## Finding the strain along [0001] under uniaxial stress at which GaInSbP (R3m) reaches a target density

Using GPAW with revPBE+D3, we search for the strain along [0001] under uniaxial stress that gives GaInSbP (R3m) a density of 5.122 g/cm³, accepting any result within 0.005 g/cm³ of this value. Within the present set of calculations, the setting can take only the values -1.6, -0.8, 0, +0.8 and +1.6 %, and values in between are not accessible.

At +0.8 %, the starting point of the search, the result is 5.071 g/cm³. As the current result is too low and stretching a crystal usually lowers its density, the search continues on the side this indicates, with 0 %. That run gives 5.095 g/cm³. A linear estimate based on the two latest runs puts the target near -0.90 %. Running at -0.8 %, the nearest available setting, we obtain 5.120 g/cm³. With this value inside the tolerance, the search is complete after three runs.